**Searching crystals of space group I4/mmm for a target transverse speed of sound**

Using SevenNet-0 in SevenNet 0.13.0, I calculate the transverse speed of sound of 11 crystals of space group I4/mmm one at a time until one gives 1.844 km/s within 0.060 km/s. The table gives the known mean atomic mass of each candidate.

```
candidate   mean atomic mass (u)
Sr4Sb2O                    87.14
CaMg2Sn2S5                 48.64
Ta2Mo3                    129.95
Hf2TiC2O                   74.14
Li3AsO4                    19.97
K2CaH4                     17.47
Zr2HfN3                    67.16
FeCo4                      58.32
Sr4Bi2O                   112.06
Sr4P2O                     61.20
Sr4As2O                    73.76
```

Among crystals of space group I4/mmm, those with a higher mean atomic mass have mostly shown a lower transverse speed of sound in earlier results. I relied on this when selecting candidates.

For Sr4Bi2O, the first candidate, I get 1.517 km/s.

Too low, so next comes Sr4Sb2O with a lower mean atomic mass of 87.14 u, giving 1.835 km/s.

With this result, the search is complete. This is the crystal I was after.